Which of 11 crystals that contain aluminium has an elastic constant C44 of 24.1 GPa, within 4.0 GPa? The elastic constant C44 is calculated with PET-OMat-S in UPET 0.3.1, one candidate at a time. The volume per atom of each candidate, known from earlier calculations, is listed below.

```
candidate   structure  volume per atom (Å³)
AlNi4CuSe8      F-43m                19.076
Al3CoNiPt        P4mm                12.786
AlInB2N4        P-4m2                 9.173
LiAlSe2           R3m                23.709
NbAlRu2       Heusler                14.875
SrAlCdSi2        P3m1                24.457
AlPd7           Fm-3m                15.074
TaAlCoPt         P4mm                14.115
Na2AlGaS4         I-4                23.413
LuAlNiRe        F-43m                15.940
AlPd3          I4/mcm                14.934
```

Since earlier results for crystals that contain aluminium mostly pair a larger volume per atom with a lower elastic constant C44, the candidates are chosen accordingly.

A first calculation for LiAlSe2 gives 11.5 GPa. Being below the target, this calls for a smaller volume per atom. Na2AlGaS4, at 23.413 Å³, gives 23.6 GPa. The crystal matches the target value 24.1 GPa within the tolerance, which ends the search.